I used Stillinger-Weber in LAMMPS 22 Jul 2025 to find which of 12 crystals that contain mercury reaches a bulk modulus of 47.1 GPa. The tolerance was 0.9 GPa, and each run covered one candidate.

Each candidate's mean nearest-neighbour distance is known from earlier calculations, as follows:

```
candidate	structure	mean nearest-neighbour distance (Å)
Cd3HgS4	P-43m	2.5284
CdHg5Se6	P31m	2.6285
Cd3Hg3Te3Se2S	Cm	2.6309
Cd2Hg2Te3Se	Cm	2.7121
ZnHg2TeS2	Imm2	2.4739
ZnCd2HgS4	Pc	2.4366
CdHg3TeSeS2	Amm2	2.5843
ZnCdHgSe3	Cm	2.5179
Hg5Se2S3	I-4m2	2.5674
Cd10Hg2Te10SeS	P1	2.7209
CdHg5Te2Se2S2	C2	2.6183
Zn7HgTe2S6	P3m1	2.4000
```

Among crystals that contain mercury, a larger mean nearest-neighbour distance mostly goes with a lower bulk modulus. That is what earlier results show. It guided my choice here. The search began with Cd10Hg2Te10SeS. That gives 44.7 GPa. This falls short. Cd2Hg2Te3Se has a smaller mean nearest-neighbour distance, 2.7121 Å, so I tried it next. It gives 44.7 GPa. The result is below the target. I moved to a crystal with a smaller mean nearest-neighbour distance, Cd3Hg3Te3Se2S with 2.6309 Å. It comes out at 48.3 GPa. I stopped the search after three runs without a match. We were aiming for 47.1 GPa. The results and the search rule put the wanted mean nearest-neighbour distance between 2.6309 Å and 2.7121 Å. No candidate left untried has a mean nearest-neighbour distance in that window. The closest was Cd3Hg3Te3Se2S, with 48.3 GPa.